## Search for a given density among crystals that contain nitrogen

Which of 15 crystals that contain nitrogen has a density of 10.28 g/cm³, within a tolerance of 0.30 g/cm³? To answer this, the density is computed for each candidate in turn with LDA in VASP.

The following table lists the candidates together with their mean atomic mass, which is already known.

| candidate | structure | mean atomic mass (u) |
|---|---|---|
| Hf2SiN4 | Pm | 63.0 |
| HfSi2GeN4O2 | P1 | 39.5 |
| Ga4AsN3 | Pmm2 | 49.5 |
| NbAuN2 | R-3m | 79.5 |
| Ge3N4 | Fd-3m | 39.1 |
| ZrHf2Ti2N5 | R3m | 61.4 |
| ZrMo2N3 | P6_322 | 54.2 |
| Sc8AlInN10 | P2/m | 32.1 |
| Sc3Al2N5 | Immm | 25.9 |
| Ta2NbN3 | Ima2 | 82.8 |
| ZnGeN2 | Pna2_1 | 41.5 |
| Ga4Sb2AsN | R3m | 76.4 |
| ZrHf3N4 | Imm2 | 85.3 |
| Li2TaVN4 | C2/m | 37.7 |
| Hf2CN | P-3m1 | 95.7 |

Earlier results for crystals that contain nitrogen show that those with a higher mean atomic mass mostly have a higher density, and this tendency guides the choice of candidates.

The first candidate is ZrHf2Ti2N5, and its density comes out at 9.77 g/cm³.

This result is too low, so a crystal with a higher mean atomic mass is taken next: Hf2SiN4, whose mean atomic mass is 63.0 u. It gives 7.53 g/cm³.

The result for Hf2SiN4 moved away from the target, contrary to the rule of thumb, which shows that the mean atomic mass does not determine the outcome alone. The search continues nonetheless. As the result is too low, Ta2NbN3 is chosen next, its mean atomic mass of 82.8 u being higher. It produces 12.40 g/cm³.

A straight line through the last two results places the target at a mean atomic mass of about 74.2 u. Among the remaining candidates, Ga4Sb2AsN comes nearest, with 76.4 u, and gives 5.76 g/cm³.

According to a straight line through the two most recent results, the target corresponds to a mean atomic mass of about 80.8 u. The candidate closest to this value is NbAuN2, with 79.5 u, and it produces 10.29 g/cm³.

This crystal is therefore the one sought, and the search concludes.